Target: a density of 10.833 g/cm³ for TiTa (P4/nmm), with a tolerance of 0.020 g/cm³. The setting to vary is the biaxial strain in the (100) plane, and the calculations use PBEsol in SIESTA. The settings available for the runs are -3, -1.5, 0, +1.5 and +3 %, and no others.

The search opens with a run at 0 %, which gives 11.062 g/cm³. The current value is too high. From physics, stretching a crystal usually lowers its density. That points us to +1.5 %, and the run gives 10.928 g/cm³. Following a straight line through the two latest results, the target should lie near +2.6 %. The run at +3 %, the nearest setting, gives 10.825 g/cm³. That is within the tolerance, and the search ends after three runs.